## Which of the crystals of space group R3 has the wanted minimum direct gap?

The search covers 13 crystals of space group R3, looking for a minimum direct gap of 4.82 eV within 0.10 eV. I calculated the minimum direct gap for one candidate at a time, with HSE06 in VASP 6.6.1. The crystal structures themselves had been relaxed beforehand with a different method, PBE.

The mean atomic mass of every candidate was known beforehand. Here it is:

```
candidate  mean atomic mass (u)
GaBi3O6                      79
MgCdPb2O6                    65
Li2NbVO6                     25
Al3InO6                      29
Ag6WSiO8                     62
MgCdSn2O6                    47
Li2TaNbO6                    38
AlIn3O6                      47
LuAl2GaO6                    39
BaSc2SnO6                    44
Li2ZrTeO6                    33
MgCdGe2O6                    38
Sc2SnPbO6                    51
```

Earlier results for crystals of space group R3 show that those with a higher mean atomic mass mostly have a smaller minimum direct gap. That gives a sensible way to choose which candidate to try.

Starting with Sc2SnPbO6, the calculated minimum direct gap is 3.54 eV. Since the value falls short, the next candidate is Li2ZrTeO6, whose mean atomic mass of 33 u is lower. The result is 4.76 eV. This crystal is the answer, since its result is within the tolerance of the target.